**A crystal with a target minimum direct gap from a set of crystals of space group C2/m**

Which of 12 crystals of space group C2/m has a minimum direct gap of 2.3 eV within 0.2 eV is determined by HSE06 calculations in VASP, one candidate at a time. The calculations use structures relaxed with PBE.

Known values of the mean atomic mass for the candidates:

| candidate | mean atomic mass (u) |
|---|---|
| SiGe3O8 | 31.2 |
| Pb5Te2Se3 | 152.8 |
| Bi4PClO4 | 96.6 |
| ScGaO3 | 32.5 |
| Zn2As2O7 | 35.7 |
| ZnAg2SnO4 | 58.0 |
| Mg3ZnO4 | 25.3 |
| ScAlO3 | 24.0 |
| Bi4PBrO4 | 101.1 |
| Si3GeO8 | 23.7 |
| NbCuO3 | 40.9 |
| Bi4PIO4 | 105.8 |

The choice is guided by earlier results for crystals of space group C2/m: where the mean atomic mass is higher, the minimum direct gap is mostly smaller.

First, Bi4PClO4 is calculated: 1.0 eV. The value is below the target. A candidate with a lower mean atomic mass, ZnAg2SnO4 at 58.0 u, gives 2.0 eV. A straight line through the last two points meets the target at a mean atomic mass of about 46.4 u, so NbCuO3 (40.9 u) is next. It gives 2.4 eV. This is within tolerance of the target, 2.3 eV, so this crystal is the one sought. The search took three runs.